The task is to find the pressure that brings the volume per atom of MoSnO5 (Amm2) to 13.48 Å³, within 0.05 Å³. Each run is an r2SCAN+D3(BJ) calculation in the unnamed code. Runs are available only at 0, 5, 10 and 15 GPa.

The first run, at 0 GPa, gives 13.82 Å³.
So far the value is too high. We know that pressure lowers the volume per atom. The search therefore moves to 5 GPa. The result is 13.45 Å³.
That result is close enough to the target of 13.48 Å³. The search stops here.
An interpolation between runs places exactly 13.48 Å³ at about 4.59 GPa.